**Tuning of AgBiO2 (C2/m) toward a target density by means of the strain along [001] under uniaxial stress**

Calculations with LDA, performed in SIESTA 5.4.2, are used to find the strain along [001] under uniaxial stress that brings the density of AgBiO2 (C2/m) to 8.272 g/cm³ within 0.005 g/cm³. The set of settings for which runs are possible is limited to -1.2, 0, +1.2 and +2.4 %.

Starting at 0 %, the calculation yields 8.282 g/cm³. Because stretching a crystal usually lowers its density, and the current value is too high, the search was moved to +2.4 %. There, 8.226 g/cm³ was obtained.

The target lies between the results at 0 % and +2.4 %, so the next calculation is carried out at +1.2 %, giving 8.255 g/cm³. Between the neighbouring settings 0 % and +1.2 %, the calculated values enclose the target of 8.272 g/cm³, yet neither is close enough to it. Of the two, 0 % is closer, giving 8.282 g/cm³. The target is estimated by linear interpolation to be reached near +0.4 %.

For reference, the full sequence of runs is provided in the table that follows.

```
strain (%)	density (g/cm³)
0	8.282
2.4	8.226
1.2	8.255
```